The question here is which biaxial strain in the (10-10) plane brings the maximum zone-centre phonon frequency without LO shift of MgCdSeS (P3m1) to 297.8 cm⁻¹, within 0.6 cm⁻¹. I ran PBE in VASP 6.6.1 to find it. The available runs cover -2.4, -1.6, -0.8 and 0 % and nothing in between.

The first run, at 0 %, gives 293.1 cm⁻¹.

My first run used a setting at one end of the available range, and the value came out too low. That left only the settings on one side. I ran −0.8 % next, and it gave 297.5 cm⁻¹. This lies close enough to the target of 297.8 cm⁻¹, and I stopped after two runs.